Finding the biaxial strain in the (001) plane that gives WO3 (P4/nmm) the wanted density

The task is to find out at which biaxial strain in the (001) plane the density of WO3 (P4/nmm) equals 7.10 g/cm³, within 0.01 g/cm³, using calculations with PBEsol in VASP 6.6.1. The available settings are -3, -2, -1 and 0 %, and runs can only be done at these values.

The first run, at 0 %, gives 6.91 g/cm³. Our result is too low, so we need to move the setting. We know that stretching a crystal usually lowers its density. That points us to -2 %, which gives 7.05 g/cm³.

A linear estimate based on the last two runs points to about -2.7 %. At -3 %, the nearest available setting, the result is 7.10 g/cm³. Good, that lies within the tolerance of the target value. The search ends here.